Which of 11 crystals of space group P4/mmm that contain iridium has a mean nearest-neighbour distance of 2.55 Å, within 0.02 Å, is determined by calculating the mean nearest-neighbour distance of one candidate at a time with MACE-MPA-0 in MACE 0.3.16.

The mean atomic mass of each candidate is already known and is listed below.

```
candidate  mean atomic mass (u)
CuPdIr4                  156.47
KGdIr2S6                  77.31
FePtIr6                  175.53
Al4CuIr                   60.62
Al2CoIr                   76.28
Al2Ir                     82.06
AlIrBi2O6                 73.32
Ca2Ir2O5                  60.51
AlGaIr2                  120.29
TaIr2Mo                  165.34
Ti4Pd3Ir                  87.87
```

Earlier results show that for crystals of space group P4/mmm that contain iridium the mean nearest-neighbour distance is mostly larger when the mean atomic mass is higher. The choice of candidates follows this trend.

1. The search begins with Ca2Ir2O5, which gives 2.12 Å.
2. With the value too low, the next choice is CuPdIr4, whose mean atomic mass of 156.47 u is higher. The calculation gives 2.58 Å.
3. Since the value exceeds the target, the search moves to a lower mean atomic mass and takes AlGaIr2 (120.29 u). Its result is 2.62 Å.
4. Against the rule of thumb, AlGaIr2 lies further from the target than the previous candidate. The mean atomic mass is therefore not the only factor, and the search goes on. As the result lies above the target, Ti4Pd3Ir is chosen next for its lower mean atomic mass of 87.87 u. It yields 2.72 Å.
5. For Ti4Pd3Ir, the result departs from the target instead of approaching it. This indicates that the mean atomic mass does not account for everything. The search continues nonetheless. With the value too high, the next choice is Al4CuIr, whose mean atomic mass of 60.62 u is lower. The calculation gives 2.54 Å.

The result agrees with the target of 2.55 Å within the tolerance, and this crystal is therefore the one that was sought.